Calculations with LDA in SIESTA determine at which pressure the effective hole mass of CdGeO3 (R-3c) reaches 1.851 mₑ, to within 0.005 mₑ. The accessible settings are limited to 0, 5, 10 and 20 GPa.

At 0 GPa, the first run yields 1.920 mₑ.

An extreme setting was tried first and returned a value above the target. The search continues on the one side left, with 10 GPa, which gives 1.853 mₑ.

This matches the target within the tolerance. The search ends here, after two runs.